This memo sets out a search for the share of Te replaced by Se giving CdTe (zinc blende) a volume per atom of 31.24 Å³ within 0.30 Å³, using PBE calculations in VASP 6.6.1. Calculations can only be run at the following settings: 0, 25, 50, 75 and 100 %.

Starting at 100 %, the value obtained is 29.81 Å³. Because the first setting was at the edge of the range and its value was too low, the remaining settings all lie in one direction. 50 % follows and returns 32.94 Å³. A straight line through the last two runs suggests 77 %. The nearest setting that can be used is 75 %, giving 31.36 Å³. This is within tolerance of the target, so the search ends after three runs.

The table below lists each run in turn, from first to last.

\begin{tabular}{lr}
\hline
share replaced (\%) & volume per atom (Å³) \\
\hline
100 & 29.81 \\
50 & 32.94 \\
75 & 31.36 \\
\hline
\end{tabular}